This page tracks a search through 15 films with (11-20) faces for an ionisation energy of 6.1 eV within 0.1 eV, with each candidate calculated separately in GPAW at the r2SCAN level. These calculations start from structures that had already been relaxed with PBEsol.

From previous calculations we already know the band gap of each candidate. These values are listed here.

| candidate | crystal structure | film | band gap (eV) |
|---|---|---|---|
| In3As2P(11-20) | P3m1 | 4.2 Å | 1.87 |
| GaInBP3(11-20) | P3m1 | 7.5 Å | 1.10 |
| Si2Ge5C(11-20) | P3m1 | 9.4 Å | 0.43 |
| SiGeSn2(11-20) | R3m | 8.6 Å, H-capped | 1.31 |
| PtTeSe(11-20) | P3m1 | 3.9 Å | 0.49 |
| Si2GeC(11-20) | P3m1 | 6.8 Å | 0.25 |
| AlGaInP3(11-20) | P3m1 | 5.9 Å | 0.80 |
| ZnCd2Te2Se(11-20) | P3m1 | 8.8 Å | 1.86 |
| Al2GaSb3(11-20) | – | 9 Å, Sb at the surface | 0.90 |
| Ga3AsP2(11-20) | P3m1 | 3.9 Å | 2.06 |
| Ga3SbAs2(11-20) | P3m1 | 8.2 Å | 1.09 |
| In2SbAs(11-20) | R3m | 4.5 Å | 1.56 |
| SiGe2C(11-20) | P3m1 | 7.1 Å | 0.31 |
| BaAlSiH(11-20) | P3m1 | 10.8 Å | 0.67 |
| AlP(11-20) | wurtzite | 9.7 Å | 2.23 |

Among films with (11-20) faces, a larger band gap has mostly gone together with a higher ionisation energy in earlier results. We use this to choose the next candidate.

The first candidate is SiGe2C(11-20), and its ionisation energy comes out as 4.6 eV. Because the result is too low, we choose Ga3AsP2(11-20) next, whose band gap of 2.06 eV is larger. Its value is 5.7 eV. Below target. The next choice is AlP(11-20), with a larger band gap of 2.23 eV. Its result is 6.1 eV. This is the crystal we were looking for, so the search ends here, after three runs.